Among 15 crystals that contain silicon, one was sought with an effective hole mass of 0.47 mₑ, within 0.06 mₑ. The TPSS calculations, run in VASP 6.6.1, took one candidate at a time. Earlier calculations had already given the band gap of each candidate, as listed below.

| candidate | structure | band gap (eV) |
|---|---|---|
| HfSiC2 | P3m1 | 1.182 |
| Hf3Si3N8 | R3 | 2.822 |
| SiSn3C4 | P-43m | 1.515 |
| Y2SiGeO7 | Cm | 4.710 |
| SiC | R3m | 1.925 |
| SnSiO4 | P2_1/c | 2.154 |
| Si4GePbN8 | R3m | 0.943 |
| MgSiAs2 | Pna2_1 | 1.516 |
| TiSiO4 | Cmmm | 1.087 |
| Ga2Si2O7 | C2/m | 3.760 |
| SiGe2SnO8 | Imm2 | 1.628 |
| CaSiAs2 | I-42d | 0.859 |
| TiSiC2 | P3m1 | 0.994 |
| Si3GeO8 | Cmmm | 3.780 |
| HfSi2C3 | P6_3mc | 0.895 |

This rule held for crystals that contain silicon in earlier results: those with a larger band gap mostly had a larger effective hole mass. It shaped the order of the search. SiSn3C4 was calculated first. Its effective hole mass came to 0.55 mₑ. The value was too high, pointing to a smaller band gap. The next candidate, HfSiC2 with 1.182 eV, gave 0.90 mₑ. Contrary to the rule of thumb, HfSiC2 took the value further from the target. The band gap alone did not decide the outcome, and the search continued. Since the value was above the target, CaSiAs2 was tried next, with a smaller band gap of 0.859 eV. The result was 0.27 mₑ. Joining the last two results with a straight line suggested a band gap near 0.962 eV. Si4GePbN8, at 0.943 eV, was the nearest remaining choice and gave 0.96 mₑ. Too high, and the search moved to a smaller band gap, choosing HfSi2C3 (0.895 eV), which gave 0.50 mₑ. That was close enough to 0.47 mₑ, so this crystal was the one the search had been looking for. It took five runs.